# Determination of the biaxial strain in the (001) plane at which GaCo (CsCl type) attains a target density

For GaCo (CsCl type), the biaxial strain in the (001) plane giving a density of 9.36 g/cm³, with a tolerance of 0.01 g/cm³, was searched for. The calculations were carried out at the PBEsol level using SIESTA 5.4.2. The accessible settings are restricted to -4.5, -3, -1.5 and 0 %, and no runs are possible at any other value.

The search was started at 0 %. The result was 9.23 g/cm³. So far the result is too low. It is known that stretching a crystal usually lowers its density. Accordingly, -3 % is chosen as the next setting, and 9.30 g/cm³ is obtained.

Drawing a straight line through the last two points yields about -5.6 % for the target. The next run was therefore performed at -4.5 %, giving 9.36 g/cm³. This lies within the tolerance, and the search is ended.